# The share of Cd replaced by Ti at which CdSe (wurtzite) reaches a target lattice parameter a

At which share of Cd replaced by Ti does the lattice parameter a of CdSe (wurtzite) come to 4.3885 Å? We accept results within 0.0020 Å. The calculations use PET-OMat-S in UPET 0.3.1. The runs are limited to 0, 5.56, 12.5 and 25 %.

We begin with a run at 12.5 %. It gives 4.3798 Å.

That is too low. To find out which way to go, we make a second run at 0 %. The result is 4.3920 Å.

A linear estimate from the last two runs gives about 3.6 %. The closest setting we have is 5.56 %. The run there gives 4.3839 Å.

0 % and 5.56 % are neighbouring settings. Their results enclose the target of 4.3885 Å. Still, both miss the tolerance. The nearer result is for 0 %, at 4.3920 Å. A straight line between them meets the target at about 2.4 %.